## Strain along [001] under uniaxial stress as a control on the transverse strain of HfTi3Si4 (Pm)

Using MACE-MPA-0 in MACE, the strain along [001] under uniaxial stress is varied until the transverse strain of HfTi3Si4 (Pm) lies within 0.07 % of 0.38 %. The available settings were limited to -2.4, -1.2, +1.2 and +2.4 %.

The search begins at +1.2 %, with a result of -0.36 %. So far the result is too low, and because a crystal that is stretched in one direction usually shrinks across it, the search moves to -2.4 %. There the calculation gives 0.75 %.

Drawing a straight line through the last two results puts the target at about -1.2 %. Of the available settings, -1.2 % is nearest, and it gives 0.37 %. That result lies close enough to 0.38 %, so no further run is needed.